This section describes a search over 11 crystals that contain oxygen. The target is a volume per atom of 13.888 Å³, with a tolerance of 0.200 Å³, and each volume per atom is computed with SevenNet-0 in SevenNet 0.13.0, one candidate at a time.

We start from the known mean atomic mass of each candidate, listed here.

| candidate | structure | mean atomic mass (u) |
|---|---|---|
| MgTiO3 | Pnma | 24.0 |
| ZrTiO4 | R-3m | 33.8 |
| HfTi2Sn3O9 | P4mm | 51.6 |
| NaGdTi2O6 | I-42m | 37.2 |
| TiGeO4 | P2_1/c | 30.7 |
| Ca2ScRuO6 | C2/m | 32.2 |
| Mg3ZnCdO5 | P2/m | 33.1 |
| BaCaHf2O6 | Amm2 | 63.0 |
| Mg4SiSnO8 | P2/m | 26.6 |
| TiGeO4 | I4_1/a | 30.7 |
| ScInO3 | cubic perovskite | 41.6 |

To choose among the candidates, we relied on a trend seen in earlier results for crystals that contain oxygen: a higher mean atomic mass mostly comes with a larger volume per atom. The search begins with Ca2ScRuO6. Its volume per atom is 12.325 Å³. Too low, so we move to a higher mean atomic mass. The candidate ScInO3 has 41.6 u and gives 13.576 Å³. The last result falls short, so we go to HfTi2Sn3O9, where the mean atomic mass is higher (51.6 u). The calculation gives 13.933 Å³. This is the crystal we were looking for, so the search ends here.